For HgPbSeS (Pmm2), we search for the pressure that yields a Fermi velocity of 7.83 ×10⁵ m/s, allowing a deviation of 0.09 ×10⁵ m/s. Each trial is a calculation with SCAN in VASP. The structures used here were not relaxed with the same method but had been relaxed beforehand with PBEsol. A run is possible at each of 0, 1.5, 3, 4.5 and 6 GPa, and these are the only settings we can use.

A first calculation at 3 GPa returns 8.14 ×10⁵ m/s.

So far the value is above the target. To learn which way to go, we make a second run at 0 GPa, and it returns 6.69 ×10⁵ m/s.

The target lies between the results at 0 GPa and 3 GPa, so the next run is at 1.5 GPa, between the two. It gives 7.88 ×10⁵ m/s.

The result is close enough to the target value of 7.83 ×10⁵ m/s to fall within the tolerance, and the search is complete after three runs.